At which biaxial strain in the (111) plane does the minimum optical phonon frequency of Si (diamond) reach 511.9 cm⁻¹, within 2.0 cm⁻¹? We answer this with PET-OMat-S calculations in UPET. We can run the calculations only at -2.4, -1.2, +1.2 and +2.4 %.

We begin with +2.4 %, which gives 484.0 cm⁻¹. Our first run sits at an extreme setting, and its value comes out too low. Only settings on one side remain, so we try +1.2 % next, which gives 496.6 cm⁻¹. Fitting a straight line to the last two runs puts the target near -0.3 %. We take -1.2 %, the closest setting, which yields 513.3 cm⁻¹. The result falls within the tolerance, and we stop after three runs.